**Tuning the band gap of CdSe (wurtzite) by thickness of a film with (10-10) faces**

At which thickness of a film with (10-10) faces does the band gap of CdSe (wurtzite) reach 1.006 eV, within 0.040 eV? We answered this with calculations using PBEsol in VASP 6.6.1. Calculations are available only at 3.7, 7.5, 11.2 and 14.9 Å, so the answer is limited to these settings.

At 11.2 Å, the starting point, the result is 1.135 eV. As the result is too high and the direction is not yet known, a second run at 3.7 Å followed, giving 1.726 eV. That step went the wrong way, so we moved to 14.9 Å, on the other side, which gives 1.004 eV. With this the target of 1.006 eV is met within the tolerance, and the search is complete.

Taken together, the runs described above are shown in the table below in the sequence in which they were done.

| thickness (Å) | band gap (eV) |
|---|---|
| 11.2 | 1.135 |
| 3.7 | 1.726 |
| 14.9 | 1.004 |